# Identifying a crystal with the required band gap among crystals that contain magnesium

Calculations with HSE06 in VASP are carried out on 14 crystals that contain magnesium, one at a time, to find one with a band gap of 3.1 eV, within 0.2 eV. The geometries were taken from an earlier relaxation carried out with PBEsol. The following table lists the candidates and their known mean atomic mass.

\begin{tabular}{lrr}
\hline
candidate & structure & mean atomic mass (u) \\
\hline
MgBeSe2 & P3m1 & 47.8 \\
MgAl4CdO8 & F-43m & 26.6 \\
MgAg2SiS4 & I-4 & 49.5 \\
MgZnCd2S4 & P3m1 & 55.3 \\
Mg4TeSeS2 & Pm & 46.0 \\
MgHgO2 & P3m1 & 64.2 \\
KMgSb & P4/nmm & 61.7 \\
MgZn2CdTe4 & Pm & 97.2 \\
Mg2Ge2N3Cl3 & R3 & 34.2 \\
MgNiF4 & Cmmm & 26.5 \\
Mg3ZnO4 & Cmmm & 25.3 \\
Mg2SnO4 & P-3m1 & 33.0 \\
K4Mg4SbAs3 & I4mm & 50.0 \\
Mg2Cd3Hg3O8 & Pm & 69.7 \\
\hline
\end{tabular}

Earlier results for crystals that contain magnesium show that those with a higher mean atomic mass mostly have a smaller band gap. This relation is used to guide the choice of candidates. For Mg2SnO4, the first crystal considered, the calculation gives 3.6 eV. Since the result exceeds the target, the next candidate should have a higher mean atomic mass. Mg2Ge2N3Cl3, at 34.2 u, is selected and yields 3.1 eV. With this result the search is complete after two runs. The crystal matches 3.1 eV within the tolerance.